The goal is a volume per atom of 8.2 Å³ for CuO2 (Cmcm), within 0.1 Å³, by adjusting the pressure. The runs below were done with LDA in SIESTA. Only the following settings can be run: 0, 5, 10 and 20 GPa.

Starting at 0 GPa, the calculation gives 8.7 Å³.
The value so far is too high. Since pressure lowers the volume per atom, the next setting to try is 5 GPa, which gives 8.5 Å³.
A linear estimate based on the last two runs suggests 12.5 GPa. The closest setting is 10 GPa, and the calculation there gives 8.2 Å³.
At 10 GPa the result, 8.2 Å³, is close enough to 8.2 Å³, so the search ends after three runs.